# Searching crystals that contain tin for a target minimum direct gap

The target is a minimum direct gap of 3.04 eV, with a tolerance of 0.10 eV, among 17 crystals that contain tin. Each candidate is calculated in turn with LDA in CP2K. From earlier calculations, the candidates have the following values of the mean nearest-neighbour distance.

```
candidate              mean nearest-neighbour distance (Å)
Si7Sn (I-42m)                                       2.3579
SnSeS (P1)                                          2.5998
MgSnO3 (R32)                                        2.0227
ZrNiSn (half-Heusler)                               2.6007
ZnCdSn2O4 (Imm2)                                    2.0719
ZnAg2SnS4 (Pmn2_1)                                  2.3530
SnS2 (CdI2 type)                                    2.5571
Si2GeSn (Pmm2)                                      2.4227
Ga2SnO4 (Ama2)                                      1.8751
CdSnH2O4 (Pm)                                       1.4269
SnPbTeS (R3m)                                       2.9490
Si3Sn (P-4m2)                                       2.4096
SnC (P6_3mc)                                        2.1448
SnPbTe2 (P4/nmm)                                    3.1305
Si2SnO6 (C222)                                      1.6371
MgScGaSnN4 (Pm)                                     1.9975
SnPb3Te4 (P4/mmm)                                   3.1542
```

The choice of candidates follows a pattern seen in earlier results for crystals that contain tin: a larger mean nearest-neighbour distance mostly comes with a smaller minimum direct gap. First in line is MgScGaSnN4, with a minimum direct gap of 1.44 eV. Since the value is below the target, a candidate with a smaller mean nearest-neighbour distance is chosen: Si2SnO6, at 1.6371 Å. Its result is 3.61 eV. By a linear estimate from the last two results, the target corresponds to a mean nearest-neighbour distance of about 1.7318 Å. Among those left, Ga2SnO4 is nearest with 1.8751 Å. It gives 2.99 eV. With this result, the search has found its crystal.